## Minimum direct gap of MgCd2AsP (P3m1) as a function of strain along [11-20] under uniaxial stress

We determine, with SCAN calculations in VASP, the strain along [11-20] under uniaxial stress that brings the minimum direct gap of MgCd2AsP (P3m1) to 0.496 eV within 0.005 eV. The available settings are limited to 0, +1.2, +2.4 and +3.6 %.

We start at 0 %, which gives 0.596 eV. With the extreme setting already giving too high a value, only settings in one direction are left to test. Next is +1.2 %, with a result of 0.578 eV. The target is not yet reached in this direction. At +3.6 %, further on, the value is 0.496 eV. With this result inside the tolerance, the search is complete after three runs.